### Which strain along [0001] under uniaxial stress gives the wanted mean nearest-neighbour distance for CaLa2HfZn4 (R-3m)

To find the strain along [0001] under uniaxial stress that gives CaLa2HfZn4 (R-3m) a mean nearest-neighbour distance of 3.04 Å (within 0.01 Å), I ran MACE with MACE-MPA-0 at several settings. We can only run it at -1, 0, +1 and +2 %.

I started at 0 %. That gave 3.02 Å.

So far the value is too low. Since stretching a crystal usually moves its atoms apart, the next setting should be +2 %. It gives 3.06 Å.

Drawing a straight line through the last two points gives about +1.0 %. The closest I could run was +1 %, which gave 3.04 Å.

This lies within the tolerance of the target. The search took three runs.

Below is each run I described, in the same order.

| strain (%) | mean nearest-neighbour distance (Å) |
|---|---|
| 0 | 3.02 |
| 2 | 3.06 |
| 1 | 3.04 |